**La2O3 (P-3m1): biaxial strain in the (10-10) plane needed for a given in-plane stress**

Looking for the biaxial strain in the (10-10) plane that gives La2O3 (P-3m1) an in-plane stress of -2.8 GPa (within 0.3 GPa). Using PET-MAD-S 1.6 in UPET. We can compute at -2.4, -1.2, +1.2 and +2.4 % and at no other settings.

Initial setting +1.2 %. Got 1.1 GPa. Value too high at this point. More stretching needs more tensile stress, so we try -1.2 % next. The run gives -1.3 GPa. From a straight line through the last two results: about -2.7 %. Nearest setting, -2.4 %, gives -2.9 GPa. That is within the tolerance. We stop here.

Run list, oldest first:

| strain (%) | in-plane stress (GPa) |
|---|---|
| 1.2 | 1.1 |
| -1.2 | -1.3 |
| -2.4 | -2.9 |